To find the share of Te replaced by S giving Zn2TeSe (P2) a lattice parameter a of 7.04 Å (tolerance 0.02 Å), a series of r2SCAN calculations was run in the unnamed code. Only the settings 0, 33.3, 66.7 and 100 % can be run.

The search starts at 66.7 %, with a result of 6.92 Å.

The value is too low, and the direction of change is not yet known, so a second run is made at 100 %, giving 6.69 Å.

Direction incorrect. The next run at 0 %, on the other side, gives 7.16 Å.

The linear estimate is 26 %. The next run is therefore at 33.3 %, and it gives 7.04 Å.

This is within the tolerance, and the search ends.